**Crystals of space group P-3m1: a search by volume per atom**

In this exercise I search 9 crystals of space group P-3m1 for a volume per atom of 14.2 Å³, within 0.7 Å³, calculating one candidate at a time with r2SCAN in the unnamed plane-wave code. The following table gives the known mean atomic mass of every candidate.

| candidate | mean atomic mass (u) |
|---|---|
| Ga2O3 | 37 |
| Ga2Si3 | 45 |
| RbScS2O8 | 27 |
| K2TiF6 | 27 |
| Mg3H4O5 | 13 |
| Ge2Sn | 88 |
| Al3Cu2 | 42 |
| Pb5Bi2Te2S6 | 127 |
| Sn2S3 | 67 |

For crystals of space group P-3m1, a higher mean atomic mass has mostly gone with a larger volume per atom in earlier results, and this guides my choice.

I start with Ga2O3. The calculation gives 10.6 Å³. Too low. The next candidate should have a higher mean atomic mass, so I pick Ga2Si3 (45 u), which gives 18.2 Å³. A straight line through the last two results puts the target at a mean atomic mass of about 41 u. Of the candidates left, Al3Cu2 comes nearest (42 u), and it gives 14.5 Å³. It matches the target of 14.2 Å³ within the tolerance, so this is the crystal I was looking for.